# Setting the mean nearest-neighbour distance of Al2CdSnO6 (P-3m1) by varying the biaxial strain in the (0001) plane

The aim is the biaxial strain in the (0001) plane at which Al2CdSnO6 (P-3m1) has a mean nearest-neighbour distance of 1.916 Å, to within 0.001 Å. Calculations use rev-vdW-DF2 in VASP. Runs are restricted to -1.5, -0.75, 0, +0.75 and +1.5 %, and the search is confined to these settings.

First, 0 %: the run gives 1.926 Å.

It is known that stretching a crystal usually moves its atoms apart. Because the current value is too high, the next run used -1.5 % and obtained 1.916 Å.

Since the result is within the tolerance, the search ends.